Selection by maximum zone-centre phonon frequency without LO shift among crystals of space group I2_12_12_1

Among 9 crystals of space group I2_12_12_1, a crystal with a maximum zone-centre phonon frequency without LO shift of 300 cm⁻¹ is sought, within a tolerance of 20 cm⁻¹. Each candidate is calculated in turn, with SevenNet-l3i5 in SevenNet 0.13.0. Earlier calculations provide the volume per atom for every candidate, as given in the following table.

| candidate | volume per atom (Å³) |
|---|---|
| LiInSeS | 25.24 |
| ZnGeSeC | 17.60 |
| MgZnSiO4 | 11.74 |
| ZnGeSbP | 24.49 |
| ZnSnAsP | 24.74 |
| LiGaSeS | 22.18 |
| GaInAsN | 19.04 |
| ZnSiSbP | 23.21 |
| LaGeNO2 | 12.09 |

Earlier results for crystals of space group I2_12_12_1 show that those with a larger volume per atom mostly have a lower maximum zone-centre phonon frequency without LO shift. This trend guides the choice of candidates here.

The first calculation, for GaInAsN, yielded 400 cm⁻¹. The result exceeds the target. The next candidate is therefore LiGaSeS, whose volume per atom is larger at 22.18 Å³. Its result was 346 cm⁻¹. The straight line through the two latest results met the target at a volume per atom of about 24.85 Å³, and ZnSnAsP, at 24.74 Å³, was the nearest candidate left. It gave 297 cm⁻¹. This identifies the crystal in question, and no further candidates were examined.